### Biaxial strain in the (010) plane required for a target volume per atom in Ge7Sn5 (C2)

The question is which biaxial strain in the (010) plane brings the volume per atom of Ge7Sn5 (C2) to 23.8 Å³, within 0.1 Å³. Calculations with PBEsol in VASP 6.6.1 answer it. Runs are available only at -1.5, 0, +1.5 and +3 %.

At 0 % the result is 24.2 Å³.

Current result: too high. Because stretching a crystal usually gives it more volume, the search moves to -1.5 %. Result: 23.7 Å³.

This is within tolerance. The search ends.